The question is at which pressure the basal-plane thermal expansion coefficient at 300 K of Be (hcp) reaches 9.09 ×10⁻⁶/K, within 0.09 ×10⁻⁶/K. I answered it with PBEsol calculations in Quantum ESPRESSO 7.5. We can run the calculations at 0, 1.5, 3, 4.5 and 6 GPa and at no other setting.

At 0 GPa, the first calculation gives 10.93 ×10⁻⁶/K. The first result, taken at the outermost setting, exceeded the target. The search can only move one way from there, so 1.5 GPa followed, giving 10.31 ×10⁻⁶/K.

Drawing a straight line through the last two results gives roughly 4.5 GPa. The next run is at 4.5 GPa, the nearest available setting, and gives 9.42 ×10⁻⁶/K. A straight line through the last two runs reaches the target at about 5.6 GPa. The nearest available setting is 6 GPa, which gives 9.05 ×10⁻⁶/K. The value is acceptably close to 9.09 ×10⁻⁶/K, so no further runs are needed.